Task: find the share of Hf replaced by Ta at which the density of states near the Fermi level of ZrHfS4 (P-3m1) reaches 0.264 states/eV per atom, within 0.009 states/eV per atom. Calculations with PBE+D3(BJ) in VASP answer this. Runs are possible only at 25, 50, 75 and 100 %.

At 100 %, the first result is 0.317 states/eV per atom. Already at an end of the range, the first run gave a value that is too high. That leaves settings on one side only. Next is 75 %, which gives 0.270 states/eV per atom. Close enough to 0.264 states/eV per atom. The search stops after two runs.